**Finding a crystal with a chosen net spin moment per atom among crystals of space group P4/mmm**

In this example we had 13 crystals of space group P4/mmm and wanted to find one with a net spin moment per atom of 0.399 μB, within 0.050 μB. We calculated the net spin moment per atom with WC in SIESTA, one candidate at a time. As a first step, done beforehand, the crystal structures had been relaxed with PBE.

Earlier calculations had given us the density of states near the Fermi level for each candidate. The table below lists them.

| candidate | DOS within 0.2 eV of the Fermi level (states/eV per atom) |
|---|---|
| FeNi6Pt | 1.25 |
| Fe2Ni5Pt3 | 1.12 |
| Fe2Co3Ni5 | 1.36 |
| MnNi6Pt | 1.44 |
| TaCo2Cu | 0.65 |
| MnFePt6 | 0.81 |
| Mn3Fe2Ni5 | 0.95 |
| LaVSO2 | 0.54 |
| BaSrRu2O6 | 0.51 |
| Mn6GaInC2 | 0.84 |
| LaFeSO2 | 0.53 |
| ScTaCo2 | 1.02 |
| MnCoNi6 | 1.14 |

From earlier results we knew that, for crystals of space group P4/mmm, the net spin moment per atom mostly rose with the density of states near the Fermi level. So when we needed a larger net spin moment per atom, we looked at candidates with a higher density of states near the Fermi level. We started with MnNi6Pt. Its net spin moment per atom was 0.922 μB. The result was above the target. We therefore picked Fe2Ni5Pt3, with a lower density of states near the Fermi level of 1.12 states/eV per atom, and got 0.941 μB. The result for Fe2Ni5Pt3 moved away from the target, against the rule of thumb. So the density of states near the Fermi level was not all that mattered. We continued the search. Since the value was too high, the next candidate needed a lower density of states near the Fermi level. We took MnFePt6 (0.81 states/eV per atom), which gave 1.097 μB. Against the rule of thumb, MnFePt6 took us further from the target. This showed that the density of states near the Fermi level alone did not decide the result, and the search went on. We were above the target. Following the rule of thumb, we tried LaFeSO2, whose density of states near the Fermi level of 0.53 states/eV per atom is lower. The result was 0.667 μB. Too high. We moved to a crystal with a lower density of states near the Fermi level and chose BaSrRu2O6, at 0.51 states/eV per atom. Its result was 0.369 μB. BaSrRu2O6 met the target with 0.369 μB. This took five runs in total.